The search concerns 10 crystals of space group I4/mmm. The aim is to find one with a maximum zone-centre phonon frequency without LO shift of 1209 cm⁻¹ ± 40 cm⁻¹, calculating the candidates one at a time with PBEsol in VASP 6.6.1.

Earlier calculations provide the following mean nearest-neighbour distance for the candidates.

```json
[
  {"candidate": "SrNi2As2", "mean nearest-neighbour distance (Å)": 2.527},
  {"candidate": "SrAg2Sn2", "mean nearest-neighbour distance (Å)": 2.915},
  {"candidate": "YNi2Si2", "mean nearest-neighbour distance (Å)": 2.428},
  {"candidate": "CaAl2", "mean nearest-neighbour distance (Å)": 2.914},
  {"candidate": "TiIr3", "mean nearest-neighbour distance (Å)": 2.713},
  {"candidate": "CsO2", "mean nearest-neighbour distance (Å)": 1.860},
  {"candidate": "KC2", "mean nearest-neighbour distance (Å)": 1.831},
  {"candidate": "Sc2SO2", "mean nearest-neighbour distance (Å)": 2.246},
  {"candidate": "PdIr2", "mean nearest-neighbour distance (Å)": 2.667},
  {"candidate": "TaGe2", "mean nearest-neighbour distance (Å)": 2.750}
]
```

In earlier results for crystals of space group I4/mmm, the mean nearest-neighbour distance and the maximum zone-centre phonon frequency without LO shift mostly move in opposite directions: a larger mean nearest-neighbour distance comes with a lower maximum zone-centre phonon frequency without LO shift. The search uses this.

1. The search starts with SrAg2Sn2, which gives 174 cm⁻¹.
2. This is too low, so a crystal with a smaller mean nearest-neighbour distance is next: Sc2SO2, with 2.246 Å. It gives 626 cm⁻¹.
3. The result falls short of the target. The next candidate should have a smaller mean nearest-neighbour distance, and KC2, at 1.831 Å, is chosen. It yields 1832 cm⁻¹.
4. To bring the value down, a candidate with a larger mean nearest-neighbour distance is taken: CsO2, at 1.860 Å. The result is 1189 cm⁻¹.

The result matches the target of 1209 cm⁻¹ within the tolerance. This crystal is the one looked for.